Calculations with PBEsol in Quantum ESPRESSO are used to find the biaxial strain in the (111) plane at which the band gap of InP (zinc blende) matches 0.449 eV, with a tolerance of 0.010 eV. Runs were possible at -1.5, -0.75, 0, +0.75 and +1.5 % only, and the discussion below is confined to these settings.

As a starting point, the calculation at +1.5 % gives 0.350 eV. The value obtained at the extreme setting used first is too low. This leaves only the settings on one side to be examined, beginning with +0.75 %, for which the calculation gives 0.451 eV. The result agrees with the target of 0.449 eV to within the tolerance, so no further runs are required.